We want to find the shear strain between [100] and [010] at which the mean nearest-neighbour distance of Fe4Co (Fmmm) comes to 2.451 Å, to within 0.004 Å, using MEAM calculations in LAMMPS 22 Jul 2025. We can run the calculation at 0, +2.25, +4.5 and +6.75 %, but not at settings between these values.

The first run, at 0 %, gives 2.460 Å.

The first run already used the setting at the end of the range, and its value came out too high. Only settings on one side remain, so the next run used +4.5 %, which gave 2.414 Å.

With the target lying between the results at 0 % and +4.5 %, the next setting is +2.25 %, and it yields 2.440 Å.

Settings 0 % and +2.25 % sit next to each other and their results enclose the target of 2.451 Å. Neither is close enough to count. The nearer one is 0 %, which gave 2.460 Å. Drawing a straight line between the two results, the target would be met at roughly +1.0 %.